At which share of Na replaced by Li does the band gap of Na2O (antifluorite) reach 2.6 eV? We allow a tolerance of 0.1 eV and find the answer with PBEsol calculations in Quantum ESPRESSO. To answer this, we work with a short list of settings: 0, 25, 50, 87.5 and 100 %. No other settings can be used for the runs.

The search starts at 50 %, where the result is 3.0 eV.

The value is above the target. With only one result, we do not yet know which direction lowers it, so we try 100 % next and get 4.9 eV.

The last step went the wrong way, so the next run is at 25 %, on the other side. It gives 2.4 eV.

Between 25 % and 50 % there is no further setting to try, and the target of 2.6 eV falls between their results. Since neither lies within the tolerance, no setting matches. Of the two, 25 % comes closest, giving 2.4 eV. Joining the two results by a straight line, we would reach the target at about 33 %.